**Solving for the strain along [111] under uniaxial stress at which AlNi3 (Cu3Au type) reaches a target transverse strain**

The strain along [111] under uniaxial stress is varied for AlNi3 (Cu3Au type). The aim is a transverse strain of 0.39 %, with a tolerance of 0.04 %. UPET 0.3.1 computes each run with PET-OMat-S. The search is limited to the settings -1.6, -0.8, +0.8 and +1.6 %.

First run: at +1.6 %, the value is −0.33 %. The value so far is too low. We know that a crystal that is stretched in one direction usually shrinks across it. The next setting is therefore +0.8 %. It gives −0.17 %. From the last two runs, a straight line gives about −2.00 %. We take −1.6 %, the nearest setting. It returns 0.38 %. This is within the tolerance. The search ends.